## Screening films with (010) faces by surface energy

HSE06 calculations in VASP, one candidate at a time, are used to find which of 9 films with (010) faces has a surface energy of 0.26 J/m² to within 0.04 J/m².

Each candidate's mean nearest-neighbour distance is already known from earlier calculations, as listed below.

| candidate | crystal structure | film | mean nearest-neighbour distance (Å) |
|---|---|---|---|
| Al3Ga3Sb2As3P(010) | Cm | 18.4 Å | 2.450 |
| ZnInAgTe3(010) | Cm | 6.7 Å | 2.671 |
| Al4Sb2AsP(010) | Cm | 4.1 Å | 2.408 |
| AlGa2As2P(010) | Imm2 | 5.9 Å | 2.395 |
| Cu2SiSeS2(010) | Imm2 | 5.5 Å | 2.180 |
| SiGeN2O(010) | Cc | 5.6 Å | 1.662 |
| NbAlO4(010) | P2_12_12 | 9.9 Å | 1.851 |
| CaAl2O4(010) | P2_1/m | 7.5 Å | 1.929 |
| Al2BAs3(010) | Imm2 | 5.7 Å | 2.243 |

In earlier results for films with (010) faces, mean nearest-neighbour distance and surface energy mostly move in opposite directions: a larger mean nearest-neighbour distance goes with a lower surface energy. The next candidate is chosen on that basis.

Al3Ga3Sb2As3P(010) is calculated first and gives 0.63 J/m². Too high. ZnInAgTe3(010), whose mean nearest-neighbour distance is 2.671 Å, is larger in mean nearest-neighbour distance and gives 0.26 J/m². This crystal meets the target within the tolerance. The search stops here.